At which share of S replaced by Se does LiS (P6_3/mmc) reach a volume per atom of 16.581 Å³, within 0.100 Å³? We answer that by running PBEsol calculations in VASP. Keep in mind that the choices are 0, 25, 50, 75 and 100 %. We can't do a run at any other setting.

First try: 75 %, which gives 18.015 Å³. The value is above the target, but one run doesn't tell us which way to move. At 100 % we get 18.754 Å³. The linear estimate from the last two runs puts the target at about 26 %. At 25 %, the nearest option, we get 16.546 Å³. This result meets the target within the tolerance, and with three runs made, we're finished.

For reference, this is the full list of runs, kept in the order we ran them.

| share replaced (%) | volume per atom (Å³) |
|---|---|
| 75 | 18.015 |
| 100 | 18.754 |
| 25 | 16.546 |